## Share of Si replaced by Sn as a route to a target longitudinal speed of sound in SiGe (zinc blende)

Calculations with r2SCAN in the unnamed plane-wave code serve to find the share of Si replaced by Sn that brings the longitudinal speed of sound of SiGe (zinc blende) to 6.57 km/s, to within 0.10 km/s. Calculations are available only at 0, 25, 50, 75 and 100 %, so the answer must be chosen from these settings.

Starting at 100 % gives 4.31 km/s. A value below the target at the extreme first setting leaves only the settings on one side. Of these, 50 % comes next and yields 5.15 km/s. The last step went the right way but not far enough, so the next run goes further, to 25 %. It gives 5.75 km/s. Moving on in the same direction to 0 % gives 6.57 km/s, since the previous step had not gone far enough. The target of 6.57 km/s is thereby reached within the tolerance, after four runs in total.

The following table summarizes every run in the sequence in which it was carried out.

\begin{tabular}{lr}
\hline
share replaced (\%) & longitudinal speed of sound (km/s) \\
\hline
100 & 4.31 \\
50 & 5.15 \\
25 & 5.75 \\
0 & 6.57 \\
\hline
\end{tabular}